### Finding a target surface energy among films that contain magnesium

Calculations in the unnamed plane-wave code with r2SCAN give the surface energy of one candidate at a time. The search covers 10 films that contain magnesium. The target is 0.62 J/m², within 0.07 J/m². From earlier calculations, we already have the mean nearest-neighbour distance for each candidate:

```
candidate          crystal structure    film  mean nearest-neighbour distance (Å)
Mg3ZnO4(11-20)                  R-3m   6.0 Å                               1.9893
MgHgTe2(110)                   I-42d   9.1 Å                               2.7626
MgCd5SeS5(10-10)                P31m  12.4 Å                               2.4857
Mg2ZnO3(11-20)                 P-3m1   7.5 Å                               2.0320
MgNbPt2(110)                  P4/mmm   6.1 Å                               2.7555
Mg4SiGe(101)                  P4/mmm  10.9 Å                               2.7132
Li2Mg4CoAu(11-20)               R-3m  11.3 Å                               2.6747
CaMg2(10-10)                P6_3/mmc   5.4 Å                               3.1821
SrMg2As2(11-20)                P-3m1  17.6 Å                               2.7463
Mg2Sc6O(111)                   Fm-3m   5.2 Å                               2.4130
```

We can use a trend here. Earlier results for films that contain magnesium show that the surface energy is mostly lower where the mean nearest-neighbour distance is larger. This points to the next candidate.

First up: MgHgTe2(110), with a surface energy of 0.25 J/m².

Below target, so the search turns to a smaller mean nearest-neighbour distance. Li2Mg4CoAu(11-20) has 2.6747 Å and gives 0.99 J/m².

The linear estimate is a mean nearest-neighbour distance of about 2.7186 Å. Nearest among the rest is Mg4SiGe(101), with 2.7132 Å. Its result is 0.66 J/m².

Close enough. This is the crystal with a result near 0.62 J/m², and no more candidates are needed.